### Searching point defects in crystals that contain magnesium for a wanted substitution energy

I looked for a crystal among 13 point defects in crystals that contain magnesium whose substitution energy is 1.49 eV, allowing 0.30 eV either way, using PBEsol in VASP on one candidate at a time.

The change in volume per atom of each candidate is known from earlier calculations:

| candidate | crystal structure | defect | change in volume (%) |
|---|---|---|---|
| MgZn2CdS4 | P3m1 | Ag-doped, cell of 32 atoms | −0.9 |
| MgZnCd2O4 | P3m1 | Li-doped, cell of 32 atoms | −0.6 |
| MgSe | rock salt | As-doped, cell of 32 atoms | 0.1 |
| MgScGaO4 | R3m | Ag-doped, cell of 28 atoms | 2.2 |
| SrMgCuSb2 | P3m1 | Ge-doped, cell of 30 atoms | −1.2 |
| MgHfTiO5 | C2/m | La-doped, cell of 48 atoms | 1.9 |
| MgAl2O4 | R3m | Si-doped, cell of 28 atoms | 2.3 |
| Mg3TeC | Pm-3m | Bi-doped, cell of 40 atoms | 0.2 |
| MgZn5O6 | P31m | F-doped, cell of 36 atoms | 1.7 |
| LaMgNi4 | F-43m | Li-doped, cell of 24 atoms | −0.9 |
| CaMgC2N4 | C2/m | Na-doped, cell of 32 atoms | −0.5 |
| KMgF3 | cubic perovskite | Ga-doped, cell of 40 atoms | 2.7 |
| K2BaMgP2O8 | P-3m1 | Bi-doped, cell of 42 atoms | 5.0 |

For point defects in crystals that contain magnesium, earlier results suggest that the substitution energy is mostly higher when the change in volume per atom is larger. I pick the next candidate with this in mind. The first run, on Ga-doped KMgF3, gives 5.42 eV. Too high, so I move to a smaller change in volume per atom and pick As-doped MgSe (0.1 %). The result is 2.60 eV. That is too high, so I take a crystal with a smaller change in volume per atom: Li-doped MgZnCd2O4, with −0.6 %. It gives 3.25 eV. The result for Li-doped MgZnCd2O4 moved away from the target, against the rule of thumb, so the change in volume per atom is not all that counts. I continue the search. To bring the value down I go to a smaller change in volume per atom: Ge-doped SrMgCuSb2 at −1.2 % gives 0.98 eV. Too low, so I move to a larger change in volume per atom and pick Ag-doped MgZn2CdS4 (−0.9 %). The result is 1.71 eV. I stopped here, since this crystal fits the target of 1.49 eV.